**Finding the biaxial strain in the (0001) plane that gives InBSbP (R3m) the wanted elastic constant C12**

We want to find the biaxial strain in the (0001) plane at which InBSbP (R3m) has an elastic constant C12 of 48.11 GPa, give or take 1.00 GPa. To find it, we run PBEsol in Quantum ESPRESSO 7.5. The set of possible runs is limited to -1.5, 0, +1.5 and +3 %.

So first we try 0 %. That gives 40.76 GPa. The result is too low. To find out which direction helps, we make a second run at -1.5 %, which comes out at 48.54 GPa. With 48.54 GPa at -1.5 %, the target is met, after two runs altogether.